We want the biaxial strain in the (0001) plane at which GaAlP2 (R3m) has a mean nearest-neighbour distance of 2.3667 Å, to within 0.0010 Å, and we find it with CHGNet 0.3.0 calculations in the chgnet package. Runs are possible at -3.6, -2.4, -1.2 and 0 %, and at no other settings.

A first calculation at 0 % yields 2.3798 Å. With the current value too high, we can use a simple physical fact. Stretching a crystal usually moves its atoms apart. Following this, the search moves to -1.2 % and obtains 2.3739 Å. The last two runs, joined by a straight line, reach the target at roughly -2.7 %. So the next run is at -2.4 %, the nearest setting available, giving 2.3664 Å. That is close enough, and the search ends.

The table below lists every run described above, in the order in which they were made.

```
strain (%)  mean nearest-neighbour distance (Å)
0                                        2.3798
-1.2                                     2.3739
-2.4                                     2.3664
```